The goal is a mean nearest-neighbour distance of 2.2775 Å for GaAlP2 (P3m1), give or take 0.0060 Å. The question is what pressure gets there. We use LDA calculations in VASP to find out. Runs were possible at a fixed set of settings only. These were 0, 5, 10 and 20 GPa.

The search begins at 0 GPa, with a result of 2.3443 Å.
It is known that pressure usually brings the atoms closer together. With the value too high, the search turns to 10 GPa. The result there is 2.2738 Å.
The target is reached, and the search ends after two runs.